The question is: what biaxial strain in the (001) plane brings the band gap of Mg5CdO6 (C2/m) to 2.877 eV, to within 0.010 eV? The calculations use PBE in CP2K. The structures used here are not relaxed with the same method. They were relaxed earlier with PBEsol. Only the following settings can be used in a run: -0.75, 0, +0.75 and +1.5 %.

We start at 0 %. The result is 2.956 eV. The result is too high, and one point does not give a direction. A second run at +1.5 % gives 2.785 eV.

The linear estimate from the last two runs is about +0.69 %. At +0.75 %, the nearest available setting, the result is 2.872 eV. This lies within the tolerance around the target, and the search is complete after three runs.